Target: a c-axis thermal expansion coefficient at 300 K of 14.1 ×10⁻⁶/K (within 0.1 ×10⁻⁶/K) for HfO2 (P4_2/nmc). The pressure is varied and each setting is calculated with PET-OMAD-S in UPET 0.3.1. Calculations are available only at 0, 2.5, 5 and 7.5 GPa.

Starting at 0 GPa, the run gives 14.8 ×10⁻⁶/K. A value above the target at the end of the range leaves only one direction open. The run with 5 GPa comes next and gives 14.1 ×10⁻⁶/K. The result lies within the tolerance, and the search stops here.